At what share of Ag replaced by K does AgBr (rock salt) reach a density of 3.6 g/cm³, within 0.2 g/cm³? Calculations with PBEsol in Quantum ESPRESSO 7.5 can answer that, as follows. Runs can be set up at 0, 25, 50, 75 and 100 %, but not at any setting other than these.

The first calculation is at 50 % and yields 4.6 g/cm³. Since the result is too high and a single run cannot tell the direction, I checked 25 % as well. The result there is 5.6 g/cm³.

Fitting a straight line to the last two runs gives roughly 75 %. Taking the nearest available setting, 75 %, the result is 3.6 g/cm³. That falls within the tolerance around the target, which ends the search.